On the biaxial strain in the (11-20) plane required for a given minimum optical phonon frequency of InSb (wurtzite)

At which biaxial strain in the (11-20) plane does the minimum optical phonon frequency of InSb (wurtzite) come to 25.43 cm⁻¹, within 0.40 cm⁻¹? Calculations with PBE, carried out in VASP, are used to answer this. A run may be performed at each of the settings 0, +1.2, +2.4 and +3.6 %, but at no other setting.

The initial calculation at 0 % yields 24.48 cm⁻¹. The first run, at the extreme setting, gave a value that was too low, which leaves only one direction open. The run at +2.4 % comes next and yields 31.53 cm⁻¹. The runs at 0 % and +2.4 % lie on either side of the target. The next run, at +1.2 %, gives 26.65 cm⁻¹. No available setting meets the target of 25.43 cm⁻¹. The neighbouring settings 0 % and +1.2 % bracket it, yet both results fall outside the tolerance. The nearest is 0 %, at 24.48 cm⁻¹, and linear interpolation between the two places the target at about +0.5 %.